## Bulk modulus of CaLi2GeO4 (I-42m) as a function of biaxial strain in the (001) plane

At what biaxial strain in the (001) plane is the bulk modulus of CaLi2GeO4 (I-42m) equal to 73.50 GPa, within 0.80 GPa? PBEsol calculations in Quantum ESPRESSO give the answer. Runs are possible only at the following settings: 0, +1.5, +3 and +4.5 %.

Starting at 0 % gives 88.89 GPa. Starting at the extreme setting left a value that is too high. Every remaining setting lies on one side. The next run uses +3 % and gives 81.46 GPa. The step helped but not enough. Going further, to +4.5 %, gives 73.41 GPa. The result lies within the tolerance, so no further run is needed. An interpolation between the runs gives about +4.48 % for exactly 73.50 GPa.

All runs described above are collected here in the order of execution.

| strain (%) | bulk modulus (GPa) |
|---|---|
| 0 | 88.89 |
| 3 | 81.46 |
| 4.5 | 73.41 |